We look for the strain along [001] under uniaxial stress at which ZrHfTi2O8 (Pmm2) has a volume per atom of 13.164 Å³, within 0.010 Å³, and run MACE-MPA-0+D3(BJ) calculations in MACE 0.3.16 to find it. A run is possible at 0, +1.2, +2.4 and +3.6 %, and at no setting in between or beyond.

Starting at 0 %, the calculation gives 13.006 Å³. The current value is too low, and stretching a crystal usually gives it more volume. The search therefore continues with +2.4 %, where it finds 13.127 Å³. A straight line through the last two runs reaches the target at about +3.1 %. The nearest available setting is +3.6 %, which gives 13.185 Å³. Between +2.4 % and +3.6 % the result passes the target of 13.164 Å³, but both values stay outside the tolerance and no further setting is available. The best result is 13.185 Å³, at +3.6 %. A straight line through the two results reaches the target at about +3.2 %.